At which biaxial strain in the (0001) plane does the volume per atom of NaTaN2 (R-3m) come to 12.17 Å³, within 0.04 Å³? Calculations with r2SCAN in VASP give the answer. Calculations are available only at the following settings: 0, +1.5, +3 and +4.5 %.

The search begins with a run at 0 %. The result is 11.89 Å³. We know that stretching a crystal usually gives it more volume. With the value too low, the next run uses +3 % and gives 12.48 Å³. The last two runs, joined by a straight line, point to about +1.4 %. The nearest available setting is +1.5 %. It gives 12.18 Å³. With 12.18 Å³ at +1.5 %, the target of 12.17 Å³ is met, after three runs.